**Selecting from crystals of space group Cm by maximum zone-centre phonon frequency without LO shift**

Which of 17 crystals of space group Cm has a maximum zone-centre phonon frequency without LO shift of 229.8 cm⁻¹, within 30.0 cm⁻¹? We calculate the maximum zone-centre phonon frequency without LO shift one candidate at a time with MACE-MPA-0 in MACE.

The bulk modulus of each candidate is known from earlier calculations, as listed below.

```
candidate   bulk modulus (GPa)
Ti5Mo2C3N4              299.01
Ge7SnPb4                 36.63
TiNbMo2N4               286.14
HfIn2GeO7               111.01
AlGaIn3P5                78.19
Al3SbAsP                 74.17
Ta5NbN3                 298.42
Ni3Ag2Sn2                82.87
La3AlO6                  96.71
MgZn2CuO4               119.86
HfTi2O5                 105.30
Y2HfSiO7                105.92
MoSi3C4                 185.50
Y3TiO6                  126.78
NbGa2SbO8               153.08
AlGa2As3                 70.95
SrZr2PbO6               125.42
```

The choice is guided by earlier results for crystals of space group Cm: those with a higher bulk modulus mostly have a higher maximum zone-centre phonon frequency without LO shift.

First, Ti5Mo2C3N4 is calculated: 636.9 cm⁻¹.

Since the value lies above the target, we turn to Y3TiO6, whose bulk modulus is lower at 126.78 GPa. It gives 549.4 cm⁻¹.

The result exceeds the target. Next is Ge7SnPb4, with a lower bulk modulus of 36.63 GPa, which yields 213.4 cm⁻¹.

This crystal fulfils the requirement, and the search is complete after three runs.